In this part we want to find the strain along [100] under uniaxial stress at which the volume per atom of CdGeP2 (I-42d) reaches 22.59 Å³, within 0.01 Å³. To answer this we ran calculations with r2SCAN in GPAW. The runs were limited to -1.5, -0.75, 0, +0.75 and +1.5 %, so no other settings were available to us.

At -0.75 %, the result is 22.42 Å³. Since stretching a crystal usually gives it more volume and our value was too low, it made sense to try +0.75 % next. That run gave 22.53 Å³. A straight line through the last two runs reaches the target at about +1.57 %. The nearest setting we can use is +1.5 %, and it gives 22.58 Å³. That is within the tolerance, so the search stops here.

For reference, the following table collects every run described above in the order they were done.

| strain (%) | volume per atom (Å³) |
|---|---|
| -0.75 | 22.42 |
| 0.75 | 22.53 |
| 1.5 | 22.58 |